# Finding the biaxial strain in the (110) plane that gives Ca2OsH6 (Fm-3m) its target volume per atom

This memo tracks a search: for Ca2OsH6 (Fm-3m), what biaxial strain in the (110) plane brings the volume per atom to 10.44 Å³ within 0.02 Å³? Each run uses PBEsol in GPAW. Keep in mind that the calculations can only be done at -1, 0, +1 and +2 %.

First up is 0 %, giving 10.14 Å³. So far the result is too low. We know that stretching a crystal usually gives it more volume, so that points to +1 % as the next setting. It gives 10.29 Å³. The straight line through the two most recent runs hits the target around +2.0 %. At +2 %, the nearest available setting, we get 10.44 Å³. The search ends here, since this is within the tolerance. Total: three runs.